Screening films that contain tin by surface energy

The task: among 9 films that contain tin, find one with a surface energy of 1.046 J/m², within 0.040 J/m². Each candidate is calculated in turn with MACE-MPA-0 in MACE. We start from earlier calculations. They give the following mean nearest-neighbour distance for the candidates.

```
candidate	crystal structure	film	mean nearest-neighbour distance (Å)
MgNi2Sn(110)	Heusler	6.6 Å	2.597
Li2SnN2(11-20)	P-3m1	9.8 Å	2.087
PbSnS2(110)	Pmc2_1	8.9 Å	2.643
LiInSn(110)	half-Heusler	9.4 Å	2.925
Sn3Te2Se(10-10)	P-3m1	15.1 Å	2.957
IrSnO4(110)	I4_1md	6.9 Å	1.986
ZrSnTe(100)	P4/nmm	10.3 Å	2.958
Cs2SnI6(111)	Fm-3m	7.0 Å	3.194
Si2Sn(110)	I4/mmm	9.4 Å	2.634
```

A rule from earlier results applies to films that contain tin. Those with a larger mean nearest-neighbour distance mostly have a lower surface energy. So the mean nearest-neighbour distance guides the choice. Candidate one is PbSnS2(110). Its calculated surface energy is 0.234 J/m². This falls short. A smaller mean nearest-neighbour distance should help, so IrSnO4(110) is tried. Its mean nearest-neighbour distance is 1.986 Å, its result 1.226 J/m². A straight line through the last two results puts the target at a mean nearest-neighbour distance of about 2.105 Å. Of those left, Li2SnN2(11-20) comes nearest, at 2.087 Å. It gives 1.211 J/m². Above target, so the search turns to a larger mean nearest-neighbour distance. MgNi2Sn(110) has 2.597 Å and gives 1.020 J/m². This is within the tolerance. It is the crystal we were looking for.